We want the strain normal to the plane of GaCuS2 (P3m1) to come to 0.50 %, give or take 0.10 %, by changing the biaxial strain in the (0001) plane. Each run is a calculation with PET-OMat-S in UPET. Only the following settings are available for runs: -2, -1, +1 and +2 %.

We begin at +2 % and obtain −0.99 %. Our current result is too low. We know that a crystal that is stretched in a plane usually gets thinner across it, and this tells us to move to −1 %. There the value is 0.56 %. The value falls within the tolerance, so no further runs are needed. In all, the search took two runs.